For KNbO3 (Amm2), the biaxial strain in the (100) plane is sought at which the density amounts to 4.72 g/cm³, with a tolerance of 0.01 g/cm³. Calculations with PBEsol in VASP serve to find it. The settings open to calculation are restricted to -2.25, -1.5, -0.75 and 0 %.

The first run, at 0 %, gives 4.66 g/cm³.

Because the current result is too low and stretching a crystal usually lowers its density, the search proceeds to -1.5 %. The value found there is 4.77 g/cm³.

If the last two runs are joined by a straight line, the target is reached at about -0.82 %. The nearest setting that can be used is -0.75 %, where the value is 4.71 g/cm³.

The deviation from the target of 4.72 g/cm³ is within the tolerance, so the search stops here, after three runs in all.

A summary of every run described so far is provided below, with the runs listed in the order in which they were made.

| strain (%) | density (g/cm³) |
|---|---|
| 0 | 4.66 |
| -1.5 | 4.77 |
| -0.75 | 4.71 |